Screening films that contain oxygen for a given ionisation energy

We search 10 films that contain oxygen for an ionisation energy of 8.1 eV, within 0.1 eV, calculating one candidate after another with PBEsol as implemented in VASP.

The mean nearest-neighbour distance of every candidate is already known from earlier calculations. The table below collects these values.

| candidate | crystal structure | film | mean nearest-neighbour distance (Å) |
|---|---|---|---|
| LiInO2(110) | I4_1/amd | 6.1 Å | 1.9466 |
| SiO2(001) | P4_12_12 | 8.7 Å | 1.5921 |
| MgO(110) | rock salt | 4.5 Å | 2.0576 |
| Cs2BrClO6(010) | Cm | 12.8 Å | 1.8960 |
| ZrHfO4(010) | P2_1/m | 7.2 Å | 2.0060 |
| Al2O3(0001) | – | 9 Å, Al at the surface | 1.7975 |
| ScZnAlO4(11-20) | R3m | 6.5 Å | 1.8774 |
| GeSnO4(100) | P-42_1m | 4.6 Å | 1.8103 |
| CaLi2SiO4(100) | I-42m | 10.1 Å | 1.7939 |
| MgGeO3(100) | C2/m | 21.3 Å | 1.8674 |

For films that contain oxygen, a larger mean nearest-neighbour distance has mostly gone along with a lower ionisation energy in earlier results. That trend guides which candidate to try.

1. Starting with CaLi2SiO4(100), the calculation gives 6.9 eV.
2. That is too low, so we turn to a crystal with a smaller mean nearest-neighbour distance: SiO2(001), whose mean nearest-neighbour distance is 1.5921 Å. It gives 8.1 eV.

This crystal fits the target of 8.1 eV, which ends the search.